# Exercise: screening crystals of space group I4/mmm that contain gold by basal-plane Drude plasma energy

Problem: among 12 crystals of space group I4/mmm that contain gold, find one with a basal-plane Drude plasma energy within 0.20 eV of 5.07 eV. Method: PBEsol, in the unnamed code, calculating one candidate after another. We start from known values. The volume per atom of each candidate has been calculated before, and the table shows the results.

```
candidate  volume per atom (Å³)
AuPt3                    15.491
AuPd3                    15.134
Au3Pt                    16.465
InAu3                    17.897
HfAu2                    17.951
LaAu2B2                  15.526
Cu3Au                    12.822
Hf2Au                    19.833
Cu2AgAu                  14.114
LaAu2Ge2                 20.375
LuAu2                    19.278
Au                       16.999
```

Since earlier results for crystals of space group I4/mmm that contain gold show the basal-plane Drude plasma energy mostly falling as the volume per atom rises, we choose candidates with this in mind.

The first candidate is Au, and its basal-plane Drude plasma energy comes out as 8.94 eV. Since the value is too high, we look for a larger volume per atom. Hf2Au, at 19.833 Å³, gives 3.86 eV. From a straight line through the last two results we estimate a volume per atom of 19.158 Å³. The nearest candidate left is LuAu2, with 19.278 Å³, giving 5.19 eV. This is the crystal we were looking for, so the search ends after three runs.